At which biaxial strain in the (10-10) plane does the minimum direct gap of WO3 (P6/mmm) reach 1.275 eV, within 0.006 eV? We answer this with PBEsol calculations in VASP 6.6.1. The choice of settings is limited to -3, -2, -1 and 0 %.

Starting at 0 % gives 1.343 eV. The first result, taken at an end of the range, was too high. This leaves only one direction open. Running with -1 % gives 1.321 eV. The last two runs define a line that meets the target near -3.1 %. Running at -3 %, the nearest setting, gives 1.262 eV. Since the runs at -3 % and -1 % bracket the target, we try -2 % in between and get 1.294 eV. The settings -3 % and -2 % are neighbours, and the target of 1.275 eV lies between their results. Neither result is within the tolerance. The closest is -3 %, with 1.262 eV. A straight line between the two results reaches the target at about -2.6 %.